Problem: at which biaxial strain in the (001) plane does the density of LuAu (CsCl type) reach 13.88 g/cm³, to within 0.01 g/cm³? This is answered by calculations with SevenNet-0 in SevenNet 0.13.0. The runs are restricted to 0, +1, +2 and +3 %, and no other settings are available.

The first run, at 0 %, gives 14.02 g/cm³. At present the value is too high. It is known that stretching a crystal usually lowers its density, so the search moves to +2 %. This gives 13.88 g/cm³. The result agrees with the target of 13.88 g/cm³ within the tolerance, so no further runs are needed.